Calculations with PBE in VASP are used to find at which strain along [001] under uniaxial stress the band gap of ScTaSi2O8 (I-4m2) equals 3.62 eV, within 0.01 eV. Calculations are available only at -2, -1, 0, +1 and +2 %.

Starting at 0 %, the result is 3.57 eV. Too low so far. A second run at +2 % is needed to see which way to go, and it gives 3.50 eV. A linear estimate from the two latest runs gives about −1.4 %. Running at −1 %, the closest available setting, yields 3.60 eV. A straight line through the last two runs reaches the target at about −1.6 %. The nearest available setting is −2 %, which gives 3.62 eV. This meets the target: at −2 % the value is 3.62 eV, close enough to 3.62 eV. The search took four runs.

All the runs described above are collected in the following table, in the order they were carried out.

| strain (%) | band gap (eV) |
|---|---|
| 0 | 3.57 |
| 2 | 3.50 |
| −1 | 3.60 |
| −2 | 3.62 |